### Si (P6_3/mmc): determination of the share of Si replaced by C that yields a target density

It is to be determined at which share of Si replaced by C the density of Si (P6_3/mmc) reaches 2.68 g/cm³, within 0.06 g/cm³. This is answered by calculations with PET-OMat-S in UPET 0.3.1. Runs are possible at the following settings only: 0, 25, 50, 75 and 100 %.

At 100 %, a value of 3.48 g/cm³ is obtained in the first run.

Because the first run was placed at the end of the available range and its value was too high, the search is restricted to the settings on one side. The next run uses 75 %, and 3.27 g/cm³ is obtained.

From a linear estimate based on the last two results, the target is expected near 5 %. The closest setting that can be used is 0 %, where 2.28 g/cm³ is obtained.

A straight line through the last two runs reaches the target at about 30 %. The nearest available setting, 25 %, is used next and gives 2.66 g/cm³.

This result is accepted as within the tolerance, and the search is concluded.